# Finding the pressure that gives SiC (P6_3mc) its target lattice parameter c

This memo tracks a search: for SiC (P6_3mc), what pressure brings the lattice parameter c to 10.036 Å within 0.007 Å? Each run uses PET-OMat-S in UPET 0.3.1. The choice is restricted to the settings we can actually run, which are 0, 3, 6 and 9 GPa.

Our first run is at 0 GPa. It comes out at 10.126 Å.

So far the result is too high. We know that pressure usually shortens the lattice parameters, so that points to 6 GPa as the next setting. It gives 10.035 Å.

This one is within tolerance. 6 GPa gives 10.035 Å against a target of 10.036 Å, found in two runs.

Interpolated between runs, the setting for exactly 10.036 Å comes to about 5.93 GPa.